## Which of the crystals that contain scandium has the wanted density

Target density: 3.639 g/cm³, within 0.070 g/cm³. Candidates: 15 crystals that contain scandium. Calculated one by one, PBE, the unnamed code. Table of candidates with their known mean atomic mass:

```
candidate          mean atomic mass (u)
ScF (zinc blende)                 31.98
Li3Sc (P6_3/mmc)                  16.44
Sc3Al5N8 (Cm)                     23.86
ScAl3 (Cmmm)                      31.48
ScInS3 (P6/mmm)                   51.19
ScAlC2N2 (C2/m)                   20.66
Sc4Te (Pm-3m)                     61.48
Sc2Ta (P-3m1)                     90.29
Sc3AlP (Pm-3m)                    38.56
Sc5S (P-3m1)                      42.81
Sc2I (I4/mmm)                     72.27
ScSbS3 (P-6m2)                    52.58
Ba2Sc (I4/mmm)                   106.54
ScSb3S (Pm-3m)                    88.46
Sc4Al (R-3m)                      41.36
```

For crystals that contain scandium, a higher mean atomic mass mostly goes with a higher density. That is from earlier results. We use it to pick the next candidate.

First candidate: ScAlC2N2. Density: 3.222 g/cm³. Too low a result points to a higher mean atomic mass, and ScAl3, at 31.48 u, is calculated next, yielding 2.895 g/cm³. ScAl3 does not follow the rule. Other factors besides mean atomic mass matter. Going on. Under target, so higher mean atomic mass next. Candidate ScInS3, mean atomic mass 51.19 u. Result: 2.923 g/cm³. Under target, so higher mean atomic mass next. Candidate Sc4Te, mean atomic mass 61.48 u. Result: 3.648 g/cm³. This is the crystal we were looking for. The search ends.